The question is at which biaxial strain in the (001) plane the density of TiNbMoSi6 (P2) reaches 5.203 g/cm³, within 0.020 g/cm³. We answer it with PBEsol calculations in VASP. Each run must use one of the settings -1.2, 0, +1.2 and +2.4 %. Other settings are not available.

We begin with 0 %, which yields 5.418 g/cm³. Known from physics: stretching a crystal usually lowers its density. With the current value too high, the search moves to +2.4 % and obtains 5.216 g/cm³. This is within tolerance. The answer is +2.4 %, where the value is 5.216 g/cm³ (target 5.203 g/cm³, two runs in total).